### Which biaxial strain in the (0001) plane gives GeTe (R3m) the mean nearest-neighbour distance we want?

For GeTe (R3m), which biaxial strain in the (0001) plane gives a mean nearest-neighbour distance of 2.838 Å, within 0.002 Å? I find out by running r2SCAN calculations in VASP 6.6.1. For this exercise, runs are possible at -1.6, -0.8, 0, +0.8 and +1.6 % only.

The first calculation is at 0 %. It gives 2.816 Å. The current result is too low. I use the fact that stretching a crystal usually moves its atoms apart to choose the side, and run +0.8 %. The result is 2.827 Å. By a straight line through the two most recent points, the target lies at about +1.60 %. At +1.6 %, the closest setting I can use, I get 2.839 Å. That is close enough to 2.838 Å, and the search ends.